We look for the strain along [001] under uniaxial stress at which TiMo (Cmmm) has a density of states near the Fermi level of 1.13 states/eV per atom. A deviation of up to 0.01 states/eV per atom is accepted. Each run is an LDA calculation with VASP. Runs are only possible at 0, +1, +2 and +3 %.

At 0 %, the first calculation gives 1.09 states/eV per atom. Run one sat at the edge of the available settings. The value it gave was too low. So the search can only move one way from here. Next up is +2 %, which gives 1.18 states/eV per atom.

A straight line through the last two runs reaches the target at about +0.9 %. The nearest available setting is +1 %, which gives 1.13 states/eV per atom. That is within the tolerance of the target. The search ends here.